At which biaxial strain in the (001) plane does the band gap of KTaO3 (cubic perovskite) come to 2.16 eV within 0.01 eV? This was determined from a series of PBEsol calculations performed with Quantum ESPRESSO 7.5. Runs are available at -0.75, 0, +0.75 and +1.5 % and at no other settings.

The initial setting of 0 % results in 2.13 eV. Since the first value is below the target and its dependence on the setting is not yet known, a second run at +1.5 % was made. The result is 2.04 eV. From the last two runs, a linear estimate puts the target at approximately -0.50 %. At -0.75 %, the closest available setting, the value is 2.15 eV. As this falls within the tolerance, the search stops, having taken three runs in total.